Which pressure gives AlCuRuW (Pmmm) a volume per atom of 13.85 Å³, within 0.02 Å³? Runs with MACE-MPA-0 in MACE 0.3.16 settle it. The available settings are 0, 2.5, 5 and 7.5 GPa, and no others.

The first run, at 2.5 GPa, gives 14.12 Å³.

So far the result is too high, and pressure lowers the volume per atom. The search therefore moves to 5 GPa and obtains 13.97 Å³.

From a straight line through the last two points, the target lies at about 7.0 GPa. At 7.5 GPa, the nearest available setting, the run gives 13.84 Å³.

That meets the target 13.85 Å³ within the tolerance. Search complete after three runs.